A search was made for the pressure at which the density of GeO2 (rutile) equals 6.09 g/cm³ to within 0.02 g/cm³, using PBE as implemented in the unnamed code. Calculations are available only at 0, 5, 10 and 15 GPa, so the search is confined to these settings.

At 0 GPa, the initial run yields 5.94 g/cm³. Because pressure raises the density, a result that is too low points to the side of the range where 10 GPa lies, and the run at that setting gave 6.21 g/cm³. A straight line through the last two results reaches the target at about 5.6 GPa. The nearest available setting is 5 GPa, which gives 6.08 g/cm³. This is close enough to the target of 6.09 g/cm³, and the search ended after three runs.